Target: a lattice parameter c of 9.6285 Å within 0.0080 Å for Cd4SiSnO8 (P2/m). Variable: pressure. Calculations: optB88-vdW, SIESTA. Given: calculations can be carried out at 0, 1.5, 3, 4.5 and 6 GPa and at no intermediate or further setting.

First run, at 0 GPa: 9.7813 Å. The value is too high. Given that pressure usually shortens the lattice parameters, the appropriate next setting is 1.5 GPa. The run with 1.5 GPa gives 9.7407 Å.

By a straight line through the last two points, the target lies at about 5.6 GPa. Next run at 6 GPa, the nearest possible setting, gives 9.6229 Å. This is within the tolerance, and the search ends.